Using r2SCAN in GPAW, we calculate the volume per atom of 12 crystals that contain hafnium one after the other until one of them comes within 0.500 Å³ of 13.983 Å³. For every candidate we already know the mean atomic mass, as listed below.

| candidate | structure | mean atomic mass (u) |
|---|---|---|
| Hf8C5 | R-3m | 114 |
| HfNiGe | Pnma | 103 |
| HfPtSn2Se8 | C2/m | 104 |
| HfGe2SnO8 | P2 | 48 |
| HfPtSi | half-Heusler | 134 |
| HfSnPb2O6 | P4/mmm | 81 |
| HfSnO4 | P4/mmm | 60 |
| Hf2VC3 | P-3m1 | 74 |
| Zr2HfTiSi4 | Pm | 65 |
| ZrHf | WC type | 135 |
| HfPb | CsCl type | 193 |
| Hf2ZnC | P6_3/mmc | 109 |

For crystals that contain hafnium, earlier calculations show that the volume per atom is mostly larger where the mean atomic mass is higher. We made use of this trend when choosing candidates. First we calculate HfSnO4 and obtain 10.828 Å³. Since the value is too low, the next choice is Hf2VC3, with a higher mean atomic mass of 74 u. Its result is 11.329 Å³. A linear estimate from the last two results gives a mean atomic mass of about 148 u. The closest remaining candidate is ZrHf, at 135 u. It gives 22.937 Å³. The next candidate is chosen with a straight line through the last two results, which meets the target at a mean atomic mass of about 88 u. This is closest to HfSnPb2O6 (81 u), which gives 13.807 Å³. This crystal therefore meets the requirement, which completes the search after four runs.